Task: find which of 11 crystals of two elements has an effective hole mass of 0.389 mₑ, within 0.030 mₑ. The effective hole mass is calculated for one candidate at a time, with GLLB-SC in GPAW 26.7.0. Structures were not relaxed in these runs. They had been relaxed earlier with HSE06. Earlier runs already give the band gap for all candidates. See the table.

| candidate | structure | band gap (eV) |
|---|---|---|
| WO3 | ReO3 type | 2.2 |
| SiC | zinc blende | 2.5 |
| SiC | P6_3mc | 3.6 |
| SiGe | P-6m2 | 0.8 |
| BeSe | NiAs type | 1.2 |
| ZnS | P6_3mc | 3.6 |
| BaO | rock salt | 4.6 |
| CaF2 | fluorite | 12.9 |
| CaSe | CsCl type | 2.3 |
| GeC | zinc blende | 2.7 |
| CdSe | zinc blende | 1.4 |

Guide for the choice: among crystals of two elements, a larger band gap has mostly come with a larger effective hole mass in earlier results.

We start with BaO. Result: 0.962 mₑ. Too high, so we look for a smaller band gap. BeSe has 1.2 eV. It gives 0.400 mₑ. The target was 0.389 mₑ. This crystal meets it, so the search stops.